This part searches for a value of the share of Pb replaced by Hf that brings the formation energy of Si3Pb3N8 (P-6) to −1.19 eV/atom. Results within 0.07 eV/atom count as a match. The method is SevenNet-l3i5, and the program is SevenNet. Results can be computed for 0, 33.3, 66.7 and 100 %, but not for any other setting.

I started at 66.7 %. This gives −0.75 eV/atom. So far the value is too high. A single run cannot show the direction. The next run is at 0 %. It gives 0.14 eV/atom. A straight line through the last two runs reaches the target at about 100 %. The nearest available setting is 100 %. It gives −1.21 eV/atom. This value is close enough to −1.19 eV/atom. No further runs are needed.